We searched 10 crystals that contain lead for a band gap of 1.3 eV within 0.1 eV, running PBEsol in GPAW on one candidate at a time. The formation energy of each candidate was known from earlier calculations:

```
candidate,structure,formation energy (eV/atom)
SnPb3Te4,P4/mmm,-0.34
TiSnPb2O6,Pmm2,-1.91
PbBiSbTe4,I-4m2,-0.09
SiGe2PbO8,P3m1,-1.47
SnPb3Se2S2,Pmm2,-0.51
ZnPbSbP,I2_12_12_1,0.08
SiPbBi2,P3m1,0.35
KPbF3,cubic perovskite,-2.39
ZrSnPb2Se6,Cm,-0.55
Lu6ZnPbC2,P4/mmm,-0.49
```

The choice was guided by earlier results for crystals that contain lead: a higher formation energy mostly went with a smaller band gap.

For the first candidate, PbBiSbTe4, the band gap came out as 0.0 eV. The result was below the target, so TiSnPb2O6 came next, at a lower formation energy of -1.91 eV/atom. It gave 2.1 eV. A linear estimate from the last two results gave a formation energy of about -1.22 eV/atom. The closest remaining candidate was SiGe2PbO8 (-1.47 eV/atom), which gave 1.3 eV. The target of 1.3 eV was met by SiGe2PbO8, which gave 1.3 eV.